Goal: find the biaxial strain in the (001) plane at which the in-plane stress of YScSi2O7 (C2) is -3.48 GPa, give or take 0.30 GPa. The calculations are done with CHGNet 0.3.0 in the chgnet package. Runs can only be done at the following settings: -2, -1, +1 and +2 %.

The first result, at +2 %, is 3.28 GPa. So far the result is too high. The physics helps here: more stretching needs more tensile stress. Following that, we go to -1 %, which gives -1.79 GPa. A straight line through the last two runs reaches the target at about -2.0 %. The nearest available setting is -2 %, which gives -3.67 GPa. This is close enough to the target of -3.48 GPa, which ends the search after three runs.